### Screening crystals of four elements for a target effective hole mass

This section searches 9 crystals of four elements for an effective hole mass of 0.567 mₑ, with a tolerance of 0.050 mₑ. The effective hole mass is calculated for each candidate in turn, with LDA in SIESTA. For each candidate, the band gap is already known from earlier calculations:

| candidate | structure | band gap (eV) |
|---|---|---|
| Cs2Zn3TeN2 | P6/mmm | 0.80 |
| AlGaSbAs | I2_12_12_1 | 0.74 |
| Al3GaSb3As | Cm | 0.47 |
| Mg3Zn3Se5S | Cm | 1.75 |
| ZnCdHgTe3 | P3m1 | 0.37 |
| ZnHg2PbTe4 | R3m | 0.50 |
| AlGaIn3P5 | R3m | 0.82 |
| Zr2HfTiO8 | P-1 | 2.49 |
| Ba3SrTa2O9 | P-3m1 | 3.31 |

Among crystals of four elements, a larger band gap has mostly gone with a larger effective hole mass in earlier results, and the search uses this as a guide.

First, AlGaSbAs is calculated. Its effective hole mass is 0.127 mₑ.

Since the value is too low, the search turns to a larger band gap, choosing Mg3Zn3Se5S (1.75 eV). It gives 0.354 mₑ.

Joining the last two results with a straight line points to a band gap of roughly 2.70 eV. Of those left, Zr2HfTiO8, at 2.49 eV, is nearest. It gives 2.155 mₑ.

The search ended without a match. Judging by the results so far and the rule that guided the search, the wanted crystal should have a band gap between 1.75 eV and 2.49 eV, but none of the untried candidates falls in that range. The closest result was that of Mg3Zn3Se5S, at 0.354 mₑ.